Finding the biaxial strain in the (0001) plane that gives Li2VBiO6 (R3) a target density

For Li2VBiO6 (R3), we search for the biaxial strain in the (0001) plane that gives a density of 5.581 g/cm³ within 0.010 g/cm³, using PBEsol in CP2K 2026.2. For this question, the data set offers runs at -1, 0, +1 and +2 % and nowhere else.

The first run, at 0 %, gives 5.496 g/cm³. Because the value is too low and stretching a crystal usually lowers its density, the search chooses -1 % next. That run returns 5.588 g/cm³. The result is close enough to the target, and no further run is needed. Interpolating between runs puts exactly 5.581 g/cm³ at about -0.92 %.